For W2MoSeS5 (single layer), the strain along a shortest lattice vector under uniaxial stress is sought at which the minimum direct gap equals 1.766 eV within a tolerance of 0.006 eV. The calculations use GFN1-xTB in tblite 0.8.0. At settings other than -1, -0.5, 0, +0.5 and +1 %, no runs could be done.

At 0 %, the first calculation yields 1.711 eV.

Being too low, the result calls for a change of setting whose direction is not yet known. The run at -0.5 % gives 1.740 eV.

A straight line fitted through the two latest points meets the target near -0.95 %. The closest setting available, -1 %, yields 1.769 eV.

This result is close enough to the target of 1.766 eV, so the search stops here, after three runs in total.